The task: find, among 13 crystals that contain vanadium, a crystal whose refractive index equals 2.5 to within 0.1. PBEsol calculations in VASP handle one candidate at a time. Earlier calculations supply the band gap for all candidates. We list them in the table below.

```
candidate  structure  band gap (eV)
Sr2VAlO6       Fm-3m           1.24
ScVO4         I4_1/a           2.35
YVO4          I4_1/a           2.72
VCu3Se2S2       Cmm2           0.86
VIn2PO8         Amm2           2.79
TaVCdO6           Cm           2.03
VTl3Se4        I-43m           1.51
VInO4       I4_1/amd           2.53
Sr3V2O8         R-3m           3.61
ScVO4           Cmcm           2.98
LuVO4       I4_1/amd           2.86
Rb3VO8         I-42m           1.11
VCu3SeS3         R3m           0.96
```

Among crystals that contain vanadium, a larger band gap mostly goes with a lower refractive index, according to earlier results. This guides our choice of candidates. ScVO4 (Cmcm) comes first. Its refractive index is 2.1. Since the value is too low, we choose ScVO4 (I4_1/a), with a smaller band gap of 2.35 eV, and obtain 2.5. The result satisfies the target 2.5, so the search ends here. It takes two runs.